# Strain normal to the plane of ZnSiN2 (R-3m) as a function of biaxial strain in the (0001) plane

Sought here is the biaxial strain in the (0001) plane at which ZnSiN2 (R-3m) attains a strain normal to the plane of −0.329 %, within 0.070 %, as calculated with PET-OMAD-S in UPET. At present, runs can be set up at -1.6, -0.8, +0.8 and +1.6 % only.

Starting at −1.6 %, the calculation yields 0.838 %. Because a crystal that is stretched in a plane usually gets thinner across it, a value that is too high calls for a move toward −0.8 %. The run there gives 0.418 %. A straight line through the last two runs reaches the target at about +0.62 %. The nearest available setting is +0.8 %, which gives −0.292 %. This meets the target: at +0.8 %, the value is −0.292 %, after three runs in total.